Searching among crystals of space group Imm2 for a chosen effective hole mass

The question is which of 11 crystals of space group Imm2 has an effective hole mass within 0.01 mₑ of 0.27 mₑ. Calculations with LDA in CP2K are made for one candidate after another. Before these calculations, all structures were relaxed with PBEsol.

The table below lists the band gap for each candidate. The values come from earlier calculations.

```
candidate,band gap (eV)
MgZnHgTe3,0.68
AlGaInAs3,0.32
Mg2Hg3Te5,0.32
ZnCd3SeS3,0.80
Sc3AlInN5,0.72
YAlGaN3,1.50
YAlInN3,1.36
Al3In2As5,0.78
Zn6CdO7,0.33
Al3Sb2P,0.83
Si4GeSn,0.32
```

Within crystals of space group Imm2, earlier results show a trend. Those whose band gap is larger mostly have an effective hole mass that is larger. This trend guides which candidate is taken next.

1. Beginning with YAlInN3, the calculated effective hole mass is 0.46 mₑ.
2. The result is above the target. The next candidate, Al3In2As5, has a smaller band gap of 0.78 eV and gives 0.13 mₑ.
3. Since the result is too low, Al3Sb2P is chosen next for its larger band gap of 0.83 eV. It yields 0.29 mₑ.
4. Since the result is too high, ZnCd3SeS3 is chosen next for its smaller band gap of 0.80 eV. It yields 0.25 mₑ.

The four runs did not yield a crystal that meets the target of 0.27 mₑ. On the basis of the results and the search rule, such a crystal would have a band gap between 0.80 eV and 0.83 eV. There is no remaining candidate in that range. The closest value obtained was 0.29 mₑ, for Al3Sb2P.